# Mean nearest-neighbour distance across crystals of space group P3m1 and choice of a crystal with the wanted value

Here the question is which of 11 crystals of space group P3m1 reaches a mean nearest-neighbour distance of 2.860 Å within 0.030 Å, answered by calculating one candidate at a time with SevenNet-0 in SevenNet. The mean atomic mass is already known for every candidate and is listed below.

```
candidate   mean atomic mass (u)
Hg2SeS                    128.05
AlGaIn2As4                 78.25
Cd2AsCl                    83.80
Ba2TeO                    104.56
MgCd5Se3S3                 76.62
TaNbC                      95.29
PdPtBiI                   159.34
ZrSi5C6                    25.31
TiNb2Co8Mo                 66.76
Ga2InSb2As                 95.45
YAlIn2N4                   50.19
```

In earlier results for crystals of space group P3m1, a higher mean atomic mass usually came with a larger mean nearest-neighbour distance. Candidates were selected with this in mind.

1. First in line is Ba2TeO, yielding 2.822 Å.
2. Since the value falls short, a candidate with a higher mean atomic mass comes next. That is Hg2SeS (128.05 u), which gives 2.631 Å.
3. With Hg2SeS, the result departs from the target instead of approaching it, so the mean atomic mass cannot be the only factor. Since the value falls short, a candidate with a higher mean atomic mass comes next. That is PdPtBiI (159.34 u), which gives 2.860 Å.

The search thus ends with this crystal, which meets the target within the tolerance.